**The bulk modulus of BeO (wurtzite) as a function of the pressure**

Calculations with PBEsol in Quantum ESPRESSO 7.5 are used to find a pressure for BeO (wurtzite). At that setting, the bulk modulus should equal 242.2 GPa within 2.0 GPa. The choice of setting is limited. A run can be made at 0, 3, 6 and 12 GPa only.

A first calculation at 0 GPa yields 219.1 GPa. The value from the first run is too low. That run used the outermost setting, so nothing lies further in that direction. We therefore turn to 3 GPa, and obtain 230.3 GPa. The last two runs define a straight line. It meets the target at roughly 6.2 GPa. The closest setting available is 6 GPa, with a result of 241.4 GPa. The target of 242.2 GPa is thus met. The search required three runs.